Calculations with r2SCAN (GPAW) are used to find the pressure that brings the lattice parameter b of RbPbI2Br (Pmmm) to 5.70 Å, within 0.02 Å. Calculations are available only at the following settings: 0, 1.5, 3 and 6 GPa.

The search starts at 0 GPa, giving 5.82 Å.
It is known that pressure usually shortens the lattice parameters. As the value so far is too high, the search moves to 1.5 GPa, which gives 5.71 Å.
As this is within tolerance of the target value, no further runs are needed.